Locating a crystal of a given formation energy among crystals that contain gallium

Using PBEsol in the unnamed plane-wave code, we calculate the formation energy of 12 crystals that contain gallium one by one until one reaches -0.8565 eV/atom within 0.0400 eV/atom.

The table below lists the volume per atom of every candidate from earlier calculations.

\begin{tabular}{lrr}
\hline
candidate & structure & volume per atom (Å³) \\
\hline
Ga4Te2Se3S & Cm & 27.42 \\
LiMg2GaS4 & I-42m & 21.25 \\
Ga3Sb2P & P3m1 & 25.64 \\
Al4GaP5 & I-4 & 20.40 \\
Al2GaCd3Sb3Te3 & Cm & 31.31 \\
SrGa2Pt3 & P6/mmm & 18.06 \\
AlGa2As3 & P3m1 & 22.71 \\
ZnGa2Se4 & I-4 & 23.52 \\
Sc2AlGaO6 & Cm & 10.90 \\
Al2GaInSb4 & P3m1 & 30.31 \\
Al4GaAs5 & I-4 & 22.81 \\
AlGaHgSe4 & I-4 & 25.32 \\
\hline
\end{tabular}

The search draws on earlier results for crystals that contain gallium, in which the formation energy is mostly higher where the volume per atom is larger.

Al2GaCd3Sb3Te3 comes first and gives -0.2321 eV/atom. Since the value lies above the target, we choose a smaller volume per atom and calculate Ga4Te2Se3S (27.42 Å³), which gives -0.4988 eV/atom. A linear estimate from the last two results suggests a volume per atom of about 22.20 Å³. Among those left, AlGa2As3 is closest with 22.71 Å³. Its result is -0.3534 eV/atom. With AlGa2As3, the value moves away from the target despite the rule of thumb. The volume per atom is thus not the only factor, and we go on. Since the value lies above the target, we choose a smaller volume per atom and calculate SrGa2Pt3 (18.06 Å³), which gives -0.8698 eV/atom. The search therefore ends with this crystal after four runs.